Among 12 films with (10-10) faces, we seek one with a surface energy of 0.611 J/m² within 0.070 J/m². The surface energy is calculated for one candidate at a time with CHGNet 0.3.0 in the chgnet package.

Previously calculated values of the mean nearest-neighbour distance are available for all candidates and are reported in the table that follows.

```
candidate       crystal structure    film  mean nearest-neighbour distance (Å)
ZrHfN2(10-10)                R-3m   5.5 Å                                 2.12
Ni(10-10)                     hcp   4.3 Å                                 2.41
HfFeGe(10-10)               P-62m   5.6 Å                                 2.51
BaMoS3(10-10)            P6_3/mmc   5.8 Å                                 2.62
FeGe(10-10)                P6/mmm   5.7 Å                                 2.39
HfN(10-10)              NiAs type   5.4 Å                                 2.20
FeTe(10-10)             NiAs type   7.1 Å                                 2.56
PdTe2(10-10)            CdI2 type  10.6 Å                                 2.69
Ta2N(10-10)                 P-31m  18.2 Å                                 2.13
ZnSe(10-10)              wurtzite  14.0 Å                                 2.45
Ti(10-10)                     hcp  10.1 Å                                 2.72
Mg2ZnO3(10-10)              P-3m1  10.4 Å                                 2.01
```

Within films with (10-10) faces, a larger mean nearest-neighbour distance has mostly been found together with a lower surface energy in previous results, and this observation informs which candidate is examined next.

For the first candidate, Mg2ZnO3(10-10), the calculation yields 2.040 J/m². This result is too high, so a crystal with a larger mean nearest-neighbour distance is chosen next: HfFeGe(10-10), with a mean nearest-neighbour distance of 2.51 Å. It gives 1.601 J/m². The value lies above the target. The next candidate, Ti(10-10), has a larger mean nearest-neighbour distance of 2.72 Å and gives 0.634 J/m². With this result, the desired crystal has been found after three runs in total.